Using CP2K with rev-vdW-DF2, we search for the biaxial strain in the (100) plane at which the minimum direct gap of ZrPtSe4 (P2/c) comes to 0.495 eV within 0.007 eV. The crystal structures had been relaxed beforehand with PBE+D3(BJ). The choice is restricted to the settings -1, -0.5, 0, +0.5 and +1 %, since runs are possible at these values only.

At 0 %, the starting point, the result is 0.427 eV.

This is too low, and a single run does not show which way to go, so a second run follows at +0.5 %. It gives 0.394 eV.

From a linear estimate based on the last two runs, the target lies at about -1.03 %. Running at -1 %, the nearest available setting, yields 0.497 eV.

This meets the tolerance, and the search ends here, having taken three runs in total.